We want the biaxial strain in the (010) plane that brings the mean nearest-neighbour distance of KAg3Se2 (C2/m) to 2.7595 Å. A deviation of up to 0.0020 Å is accepted. The runs use PBE, in VASP 6.6.1. The available settings are -1.5, 0, +1.5 and +3 %. No others can be run.

Run one, at 0 %, returns 2.7697 Å. The result so far is too high. Physics gives a guide here: stretching a crystal usually moves its atoms apart. Following it, we choose -1.5 % and obtain 2.7581 Å.

This is within the tolerance, so the search ends. For a more precise answer, interpolate between the runs. Exactly 2.7595 Å corresponds to about -1.32 %.